Among 11 crystals of three elements, one with an effective hole mass of 1.07 mₑ, within 0.06 mₑ, is sought. Candidates are calculated one at a time with PBE in VASP. The crystal structures were relaxed beforehand with PBEsol.

The following values of band gap for the candidates come from earlier calculations.

```
candidate  structure  band gap (eV)
Cs2PdC2        P-3m1           1.65
YAl2N3        Cmc2_1           2.29
SiGeO4          C2/m           3.00
Zn2SeS         P-4m2           1.69
YNbO4           P2_1           2.64
MgCd2Se3        P3m1           1.08
ZrTiO4        I4_1/a           3.15
Ba2SnO4         Pnma           2.94
K2GeAs2         Ibam           0.87
Si2CN4        P2_1/m           2.06
Cs2BrCl       P4/mmm           4.88
```

Among crystals of three elements, a larger band gap mostly goes with a larger effective hole mass, according to earlier results. The choice of candidate follows this.

1. The first candidate is Zn2SeS, and its effective hole mass comes out as 0.30 mₑ.
2. Since the value is too low, ZrTiO4 follows, with its larger band gap of 3.15 eV. The result is 1.70 mₑ.
3. By a straight line through the last two results, the target lies at a band gap of roughly 2.49 eV. Next is YNbO4 (2.64 eV), with a result of 1.78 mₑ.
4. Against expectation, the value for YNbO4 moves off target. Other factors besides band gap play a part, and the search goes on. Since the value is too high, Si2CN4 follows, with its smaller band gap of 2.06 eV. The result is 1.03 mₑ.

It is therefore the crystal that was sought, and no further candidates need checking.